Which pressure gives the wanted mean nearest-neighbour distance for Zn6WO8 (Fm-3m)

Target: a mean nearest-neighbour distance of 2.0726 Å for Zn6WO8 (Fm-3m), within 0.0010 Å. The setting to vary is the pressure. All runs use r2SCAN+rVV10 in the unnamed plane-wave code. Only 0, 2, 4, 6 and 8 GPa can be used. Other settings are not available for runs.

At 0 GPa, the first calculation gives 2.0829 Å.

The value so far is too high. It is known that pressure usually brings the atoms closer together. The next setting is therefore 2 GPa. It gives 2.0777 Å.

The last two runs suggest, on a straight line, a setting of about 4.0 GPa. The nearest available one is 4 GPa. At 4 GPa, the value is 2.0728 Å.

That is close enough to 2.0726 Å. No further runs are needed.

Below is the full list of runs. The rows follow the order of the calculations.

| pressure (GPa) | mean nearest-neighbour distance (Å) |
|---|---|
| 0 | 2.0829 |
| 2 | 2.0777 |
| 4 | 2.0728 |